### Adjusting the Fermi velocity of Mo (bcc) by varying the pressure

To determine the pressure at which Mo (bcc) attains a Fermi velocity of 8.535 ×10⁵ m/s, within 0.010 ×10⁵ m/s, a series of r2SCAN calculations was carried out in GPAW 26.7.0. Only the settings 0, 2, 4, 6 and 8 GPa can be examined, as the runs are restricted to these values.

The search begins at 0 GPa, where the value is 8.322 ×10⁵ m/s. With the first run placed at one end of the range of settings and its result too low, the remaining candidates all lay on one side, and the following run, at 2 GPa, gave 8.379 ×10⁵ m/s.

A straight line through the last two results reaches the target at about 7.5 GPa. The nearest available setting is 8 GPa, which gives 8.539 ×10⁵ m/s. That result falls within the tolerance, which brought the search to an end.